This section searches 14 crystals that contain nickel for a Grüneisen parameter of 2.16, with a tolerance of 0.02. The Grüneisen parameter is calculated for each candidate in turn, with r2SCAN in VASP.

The candidates and their formation energy, as found in earlier calculations, are as follows.

| candidate | formation energy (eV/atom) |
|---|---|
| AlNi (CsCl type) | -0.6985 |
| ZrNiSi (Pnma) | -0.9417 |
| NiGe2 (fluorite) | -0.1205 |
| Ni3PtSi8 (Pm-3m) | -0.3448 |
| Ni3IrSi8 (Pm-3m) | -0.4169 |
| K2NiCl4 (P4/mmm) | -1.6166 |
| NiSi2 (fluorite) | -0.3473 |
| InNiSn (half-Heusler) | -0.2070 |
| Co3NiSi4 (R3) | -0.4866 |
| InNiSb (half-Heusler) | -0.1913 |
| Al2InNi3 (P-3m1) | -0.4484 |
| Ni4Si5Ge3 (P-43m) | -0.2285 |
| InNiBi (half-Heusler) | -0.0390 |
| NiIr3Si8 (Pm-3m) | -0.5117 |

Earlier results for crystals that contain nickel show that those with a higher formation energy mostly have a larger Grüneisen parameter. This guides the choice of the next candidate.

For the first candidate, Ni3IrSi8, the result is 1.70. The result is below the target. The next candidate, InNiBi, has a higher formation energy of -0.0390 eV/atom and gives 2.15. That matches the target of 2.16, and the search stops with this crystal.